# Searching crystals that contain silicon for a target volume per atom

The aim is to find a crystal among 16 crystals that contain silicon whose volume per atom is 13.2 Å³, accurate to 0.3 Å³. Candidates are run one at a time with SevenNet-0 in SevenNet. Below, each candidate is listed with its known mean atomic mass.

| candidate | structure | mean atomic mass (u) |
|---|---|---|
| ZrTaSiC | R3m | 78 |
| CuSi2SnO6 | C2/c | 33 |
| WSi2 | P6_422 | 80 |
| HfSi3CN3 | P4mm | 40 |
| SiC3 | R3m | 16 |
| Y2Si2O7 | P2_1/m | 31 |
| Hf2SiC | Imm2 | 99 |
| Ti2Ni2SiGe | Pmn2_1 | 52 |
| SnSiO4 | I4_1/amd | 35 |
| SiP2O7 | P6_3/m | 20 |
| Ni2Pt4IrRuSi8 | Cm | 88 |
| TiSi2O6 | C2 | 22 |
| BeFeNiSi | F-43m | 38 |
| Si3Sb4 | Fd-3m | 82 |
| ZrTiSi3Ge | C2 | 49 |
| TaVSi2As2 | P4mm | 73 |

In earlier work on crystals that contain silicon, the volume per atom has generally been larger where the mean atomic mass is higher, so we pick candidates with that in mind. We start with TaVSi2As2, which gives 15.5 Å³. The result is too high. Choosing a lower mean atomic mass, we take Ti2Ni2SiGe, whose mean atomic mass is 52 u, and get 13.6 Å³. The last two results, taken on a straight line, reach the target at a mean atomic mass of approximately 48 u. The candidate closest to this value is ZrTiSi3Ge (49 u), for which the result is 15.9 Å³. The result for ZrTiSi3Ge has moved away from the target, against the rule of thumb, so the mean atomic mass is clearly not all that counts. The search continues. Since the value is too high, a crystal with a lower mean atomic mass comes next. That is CuSi2SnO6, at 33 u, and it yields 13.2 Å³. That makes this the crystal we were after, and the search is complete.